### Finding the pressure that gives Zr2CS (P6_3/mmc) the wanted lattice parameter a

The goal is a lattice parameter a of 3.4039 Å for Zr2CS (P6_3/mmc), within 0.0020 Å. We vary the pressure and calculate each setting with SCAN in VASP. We pick the answer from 0, 2.5, 5 and 7.5 GPa, because those are the only settings we can run.

The first run, at 0 GPa, gives 3.4218 Å.

The current value is too high. Physics tells us that pressure usually shortens the lattice parameters. On that basis we pick 2.5 GPa next and get 3.4051 Å.

With this result inside the tolerance, the search is complete.